This search looks for the strain along [100] under uniaxial stress that brings the volume per atom of NbW3SeS7 (Pm) to 18.027 Å³, with a tolerance of 0.020 Å³, using PBE+D3(BJ) calculations run in GPAW. We were able to run the calculations at -2, -1, 0, +1 and +2 %, and at no other settings.

A first calculation at 0 % gives a value of 17.901 Å³.

Because stretching a crystal usually gives it more volume, a result that is too low tells us which side of the range to try next. We therefore choose +2 % and obtain 18.148 Å³.

From a straight line through the latest two values, the target falls at roughly +1.0 %. Running the nearest setting, +1 %, gives 18.024 Å³.

The search is therefore complete after three runs.